We sought, among 11 crystals that contain lutetium, a crystal with a minimum direct gap of 4.43 eV to within 0.10 eV. Candidates were calculated one after another with r2SCAN using VASP 6.6.1. The structures entering these calculations had been optimized with PBEsol.

The mean atomic mass of each candidate is already known and is listed below.

| candidate | structure | mean atomic mass (u) |
|---|---|---|
| LuF3 | P-3m1 | 57.99 |
| Lu2AsN | P3m1 | 109.72 |
| LaLuIn2O6 | R32 | 63.95 |
| LuTeF | R-3m | 107.19 |
| LaLu2YO6 | P4/mmm | 67.38 |
| LaLuSc2O6 | R32 | 49.98 |
| LuAsO4 | I4_1/amd | 52.31 |
| K2LuAgI6 | Fm-3m | 112.24 |
| Lu2InN3 | I4/mmm | 84.46 |
| LuAlO3 | I4/mcm | 49.99 |
| Rb2LuAgI6 | Fm-3m | 121.52 |

For crystals that contain lutetium, earlier results indicate that the minimum direct gap is mostly smaller where the mean atomic mass is higher. The search made use of this relation.

The calculation for LuTeF, taken first, gives 1.18 eV. The value lies below the target. The next candidate, LaLuIn2O6, has a lower mean atomic mass of 63.95 u and gives 3.44 eV. As the result falls short of the target, we turned to a crystal with a lower mean atomic mass, namely LuAlO3 (49.99 u), which yields 4.57 eV. Fitting a straight line to the last two points, the target corresponds to a mean atomic mass near 51.72 u. LuAsO4, at 52.31 u, is the nearest candidate left and yields 4.37 eV. This agrees with the target of 4.43 eV within the tolerance, so this crystal is the one sought, identified after four runs.